Which of 13 crystals of three elements has a density of 3.750 g/cm³, within 0.100 g/cm³? Density is calculated one candidate at a time with PBE in VASP.

Each candidate with its known mean atomic mass:

```
candidate  structure  mean atomic mass (u)
GaInO            R3m                    67
InReS4         P-6m2                    72
AlGa2N3           P1                    35
Zn2GeN3        P-3m1                    41
GaIn5As6       P-4m2                    91
NaTaO           Cmmm                    73
HfTi2S4       I4/mmm                    57
Li3SF       P6_3/mmc                    14
HfWSi3        P6/mmm                    89
BeGeF4          Cmmm                    26
In4SbAs3       P-4m2                   101
V2AlC         P6/mmm                    35
NiCu2O3       P6/mmm                    39
```

The choice is guided by earlier results for crystals of three elements: where the mean atomic mass is higher, the density is mostly higher.

1. Zn2GeN3 first: 6.792 g/cm³.
2. To bring the result down, BeGeF4 was tried, having a lower mean atomic mass of 26 u. It gives 3.800 g/cm³.

This crystal meets the target of 3.750 g/cm³ within tolerance. Search ends.